# Which volume per atom brings Ag (fcc) to the wanted pressure?

At which volume per atom does the pressure of Ag (fcc) come to 9.9 GPa, within 0.6 GPa? We run revPBE calculations in VASP to find out. We restrict the search to 16.025, 16.22, 16.366, 16.707, 16.958, 17.389, 17.73, 18.071, 18.432, 19.169, 19.907 and 20.644 Å³, since the setup allows runs at these settings only.

Our first run uses 19.907 Å³ and returns -4.8 GPa. The result so far is too low. Since a smaller volume means a higher pressure, the search moves to 19.169 Å³, which gives -2.7 GPa. A linear estimate from the last two runs puts the target near 14.74 Å³. We run the nearest available setting, 16.025 Å³, and get 16.0 GPa. The last two runs define a straight line that meets the target at roughly 17.05 Å³. We take 16.958 Å³, the nearest available setting, and obtain 8.2 GPa. By a linear estimate, the target lies at about 16.75 Å³. The run at 16.707 Å³, the nearest available setting, gives 9.8 GPa. This is within the tolerance, so the search ends.